The aim was to find, among 12 crystals of space group Cm, a crystal with a Debye temperature of 206.61 K within 20.00 K. Calculations used PET-OMAD-S in UPET, one candidate after another. The table gives the mean atomic mass, known beforehand for all candidates.

| candidate | mean atomic mass (u) |
|---|---|
| Tl2Bi2TeSe3 | 148.9 |
| Sc3SbTe5Se | 97.4 |
| WMo2N3 | 69.6 |
| HfWN2 | 97.6 |
| Cd4Te3Se | 113.9 |
| Ga2InBi2As | 124.5 |
| Al3GaInSb5 | 87.4 |
| BeCd4Te3Se2 | 99.9 |
| NbSi3Ge2C2 | 43.3 |
| Al3Ga3Sb2P4 | 54.8 |
| LiSiGeN3 | 24.9 |
| Si5SnC6 | 27.6 |

Among crystals of space group Cm, a higher mean atomic mass mostly goes with a lower Debye temperature, according to earlier results. This trend guided the search.

1. The first candidate is Si5SnC6. Its Debye temperature is 870.94 K.
2. To lower the result, we chose Ga2InBi2As, whose mean atomic mass is higher (124.5 u). This gives 177.17 K.
3. A straight line through the last two results points to a mean atomic mass near 120.4 u. The nearest candidate left is Cd4Te3Se (113.9 u), and it gives 157.82 K.
4. The result for Cd4Te3Se runs against the expected trend. So the mean atomic mass does not fully determine the outcome. To raise the result, we chose BeCd4Te3Se2, whose mean atomic mass is lower (99.9 u). This gives 186.94 K.

This is the crystal that was sought.